The question was which of 10 crystals of space group P-6m2 that contain germanium had a density of 4.06 g/cm³, within 0.20 g/cm³. We calculated the density one candidate at a time, with LDA in GPAW.

We already had the mean atomic mass for each candidate, as the table below shows.

\begin{tabular}{lr}
\hline
candidate & mean atomic mass (u) \\
\hline
SiGe & 50.36 \\
TiVGe2 & 61.02 \\
TiMoGe2 & 72.27 \\
GeSn & 95.67 \\
RuMoGe & 89.88 \\
Ag3Ge & 99.06 \\
CaGeH4 & 19.46 \\
TiCo6Si2Ge4 & 57.55 \\
BaScGeH & 63.98 \\
Co7Ge4 & 63.91 \\
\hline
\end{tabular}

We relied on a trend from earlier results for crystals of space group P-6m2 that contain germanium: a higher mean atomic mass mostly came with a higher density.

We picked Ag3Ge to start with, and it came out at 10.08 g/cm³. It was too high, so we went for a crystal with a lower mean atomic mass. That was SiGe, at 50.36 u, and it came out at 4.00 g/cm³. That matched 4.06 g/cm³, which made this the crystal we had been after.